## Screening crystals that contain manganese for a target mean nearest-neighbour distance

Target: a mean nearest-neighbour distance of 1.9759 Å, within 0.0200 Å, among 10 crystals that contain manganese. Each candidate is calculated in turn with PET-OMat-S in UPET 0.3.1. For guidance, the table gives the already known mean atomic mass of every candidate.

| candidate | mean atomic mass (u) |
|---|---|
| MnZnGaCoN (Pmmm) | 53 |
| MnNiGe (Pnma) | 62 |
| MnNiPd2O4 (C2/m) | 49 |
| MnFeCoNi9 (P4mm) | 58 |
| MnSn3Te4 (Pm-3m) | 115 |
| MnNi3Pt2 (P4/mmm) | 104 |
| Mn6FeCu (Pm-3) | 56 |
| HfMn6Ge6 (P6/mmm) | 73 |
| MnFe4 (Fmmm) | 56 |
| Nb3Mn8Al (P3m1) | 62 |

Among crystals that contain manganese, a higher mean atomic mass has mostly gone with a larger mean nearest-neighbour distance in earlier results, and the search uses this as a guide. MnFeCoNi9 was calculated first and gives 2.4798 Å. With the result too high, the search moves to MnZnGaCoN, whose mean atomic mass is 53 u, a lower value. It yields 2.1050 Å. Linear estimate from the last two results: a mean atomic mass of about 51 u. The closest candidate left is MnNiPd2O4, at 49 u, which yields 1.9718 Å. Target of 1.9759 Å met. This crystal is the one the search was after.